Using PET-MAD-S 1.6 in UPET, we calculate the bulk modulus of 10 crystals with the fcc structure one by one until a value of 68.9 GPa, within 9.0 GPa, is found.

The mean nearest-neighbour distance of each candidate is known from earlier calculations and is listed in the following table.

```
candidate  mean nearest-neighbour distance (Å)
Ga                                      2.9320
Mg                                      3.1879
Pd                                      2.7615
Ru                                      2.6787
Au                                      2.9317
Ir                                      2.7241
Li                                      3.0955
Pt                                      2.7935
Ag                                      2.9121
Re                                      2.7519
```

The choice of the next candidate follows a tendency seen in earlier results for crystals with the fcc structure, where a larger mean nearest-neighbour distance mostly goes with a lower bulk modulus.

The search begins with Pt. Its bulk modulus is 214.8 GPa.

This is too high, so a crystal with a larger mean nearest-neighbour distance comes next: Li, whose mean nearest-neighbour distance is 3.0955 Å. It gives 13.9 GPa.

Because this is too low, the search moves to Au, a crystal with a smaller mean nearest-neighbour distance of 2.9317 Å. Its result is 118.0 GPa.

Because this is too high, the search moves to Ga, a crystal with a larger mean nearest-neighbour distance of 2.9320 Å. Its result is 47.3 GPa.

The search ends here without a match for the target of 68.9 GPa. The results obtained so far, read alongside the guiding rule, indicate that the wanted crystal should have a mean nearest-neighbour distance between 2.9317 Å and 2.9320 Å. No candidate that remains untried has a mean nearest-neighbour distance in this interval. Of the crystals computed, Ga came closest, with a value of 47.3 GPa.